# Search among films that contain tin for a target surface energy

Aim of this series: pick out, from 10 films that contain tin, a crystal with a surface energy of 1.06 J/m² within 0.02 J/m², calculating one candidate at a time with LDA in Quantum ESPRESSO.

Known from previous calculations, the mean nearest-neighbour distance of the candidates was as follows.

```
candidate,crystal structure,film,mean nearest-neighbour distance (Å)
YSn3(111),Cu3Au type,5.3 Å,3.18
Ag2PdSn(100),Pmmn,4.6 Å,2.68
AuSn4(110),Ccce,8.5 Å,2.76
AgAu2Sn(11-20),P-6m2,4.2 Å,2.68
CdSnO3(0001),R-3,14.8 Å,2.07
Sn2AsI(11-20),R-3m,6.4 Å,2.88
RhSn(001),P2_13,10.2 Å,2.62
Si2Ge2SnC(11-20),P3m1,3.8 Å,2.11
SnPb4Se5(100),I4/mmm,4.3 Å,2.77
CuSn(10-10),NiAs type,14.1 Å,2.54
```

Guide for the choice: in earlier results for films that contain tin, those with a larger mean nearest-neighbour distance mostly had a lower surface energy.

Started with RhSn(001), which gave 1.30 J/m². Above target, so the search went to Sn2AsI(11-20), whose mean nearest-neighbour distance of 2.88 Å is larger. Result: 0.51 J/m². To bring the value up toward the target, a smaller mean nearest-neighbour distance was tried: Ag2PdSn(100), at 2.68 Å, which gave 1.06 J/m². That matched the target of 1.06 J/m² within the tolerance, and the search among crystals stopped here.